**Selecting a crystal by formation energy from crystals that contain potassium**

Among 12 crystals that contain potassium, which one reaches a formation energy of -3.264 eV/atom within 0.100 eV/atom? MACE-MPA-0 calculations in MACE 0.3.16 test one candidate at a time.

The volume per atom of each candidate is known from earlier calculations and is listed below.

| candidate | volume per atom (Å³) |
|---|---|
| KZr2BiO6 (I-42m) | 14.229 |
| KNa3Te2O6 (P-3) | 16.833 |
| KFe2S6 (Fd-3m) | 20.140 |
| KInO2 (R-3m) | 17.519 |
| K2SnCl6 (P4/mnc) | 30.365 |
| KMgBO3 (P6_3/mmc) | 11.364 |
| K3TaNb2O9 (P4mm) | 13.492 |
| KSrTaNbO6 (F-43m) | 13.368 |
| KLaHfO4 (P4/nmm) | 16.163 |
| K2La2BiSb (Pmm2) | 36.391 |
| KTaO2 (P6_3/mmc) | 12.932 |
| KScHf2O6 (I-42m) | 12.902 |

Among crystals that contain potassium, a larger volume per atom has mostly gone with a higher formation energy in earlier results, and the search uses this as a guide.

1. For the first candidate, K3TaNb2O9, the formation energy comes out as -2.671 eV/atom.
2. To lower the result, a crystal with a smaller volume per atom is taken: KScHf2O6 (12.902 Å³). Its result is -3.282 eV/atom.

This is the crystal that was looked for, and the search stops here.